At which biaxial strain in the (001) plane does the mean nearest-neighbour distance of TaPt3 (Pmmn) reach 2.7109 Å, within 0.0040 Å? This section answers the question with PET-OMat-S calculations in UPET. Calculations are available only at -3, -2, -1 and 0 %.

The first run, at 0 %, gives 2.7958 Å. So far the value is too high. It is known that stretching a crystal usually moves its atoms apart. The next run accordingly used -2 % and obtained 2.7424 Å. A straight line through the last two runs reaches the target at about -3.2 %. The nearest available setting is -3 %, which gives 2.7133 Å. The value falls within the tolerance, which ends the search after three runs.